Aim of these runs: find the biaxial strain in the (0001) plane at which the strain normal to the plane of AlGa5As6 (P3m1) comes to 1.3 % within 0.1 %. Method: PBEsol, program: GPAW. I can only run the calculations at -2.4, -1.2, +1.2 and +2.4 %.

Starting point: +1.2 %, giving -0.6 %.

The value so far is too low. Since a crystal that is stretched in a plane usually gets thinner across it, I moved to -1.2 %, which gives 0.6 %.

A straight line through the last two runs reaches the target at about -2.6 %. The nearest available setting is -2.4 %, which gives 1.3 %.

That is within the tolerance, so I stop here after three runs.